We now seek, among 13 crystals that contain tellurium, a crystal with a bulk modulus of 44.8 GPa, allowing 0.9 GPa. The bulk modulus is obtained with PET-MAD-S 1.6 in UPET for one candidate after another. We begin from the volume per atom of the candidates, available from earlier calculations and listed below.

| candidate | structure | volume per atom (Å³) |
|---|---|---|
| Ge4TeS3 | Pm-3m | 21.884 |
| TlCuTe2 | I-42d | 31.360 |
| Mg4Te3S | Cm | 30.602 |
| Mg4Hg2Te3Se3 | P3m1 | 30.739 |
| ScInTe2 | R-3m | 30.342 |
| Cd8Te3Se3S2 | Pm | 30.176 |
| Cd6Te5Se | P-3m1 | 27.306 |
| K6HgTe4 | P6_3mc | 40.153 |
| TlBiTeSe | R3m | 32.961 |
| In3Te4 | Fd-3m | 34.364 |
| MgPbTeSe | Pmm2 | 31.011 |
| CdPb5Te6 | C2/m | 33.889 |
| Mg6Te5Se | Cmmm | 25.447 |

The choice is guided by what earlier results show for crystals that contain tellurium: a larger volume per atom usually comes with a lower bulk modulus. The first candidate is Ge4TeS3, whose bulk modulus comes out as 59.8 GPa. Too high. Following the rule of thumb, we choose Cd6Te5Se, whose volume per atom of 27.306 Å³ is larger, and find 51.5 GPa. By a linear estimate the target should lie at a volume per atom of about 31.683 Å³. No remaining candidate is closer than TlCuTe2, at 31.360 Å³, and its result is 45.4 GPa. Its result lies within the tolerance of the target, so this is the crystal sought, found after three runs.